**Searching crystals that contain chlorine for a target minimum direct gap**

We look for a minimum direct gap of 6.125 eV, within 0.200 eV, among 12 crystals that contain chlorine. One crystal is calculated at a time. The method is HSE06@PBE, and the program is GPAW. Before these calculations, all structures had been relaxed with PBEsol. For every candidate, the mean atomic mass is already available. The list follows.

| candidate | mean atomic mass (u) |
|---|---|
| Cs2LaAgCl6 (Fm-3m) | 72.5 |
| CsKPb2Cl6 (P4/mmm) | 79.9 |
| KPbCl3 (cubic perovskite) | 70.5 |
| Sr2CN2Cl2 (C2/m) | 40.9 |
| Cs2Sn2Br3Cl3 (P4mm) | 84.9 |
| Ca5Br8Cl2 (P4/n) | 60.7 |
| KClO3 (R3m) | 24.5 |
| Cs3P2Cl9 (P-3m1) | 55.7 |
| Li6HS2Cl (C2) | 14.2 |
| LiInAsCl (R3m) | 58.0 |
| Cs2HgCl4 (P2_1) | 86.9 |
| K4TaGaCl12 (R-3m) | 46.2 |

The choice of candidate relies on earlier results for crystals that contain chlorine. In those results, the minimum direct gap is mostly smaller where the mean atomic mass is higher. The search starts with Ca5Br8Cl2. The result is 5.882 eV. The value is too low. The next crystal, LiInAsCl, has a lower mean atomic mass of 58.0 u. The result is 1.606 eV. This goes against the rule of thumb. LiInAsCl moved the result away from the target. Factors other than the mean atomic mass play a part. To bring the result up, we take a crystal with a lower mean atomic mass, namely KClO3 at 24.5 u. Its result is 6.761 eV. The result is above the target. The next candidate should have a higher mean atomic mass. That is Sr2CN2Cl2, at 40.9 u, which gives 5.997 eV. The search is complete after four runs. This crystal meets the target.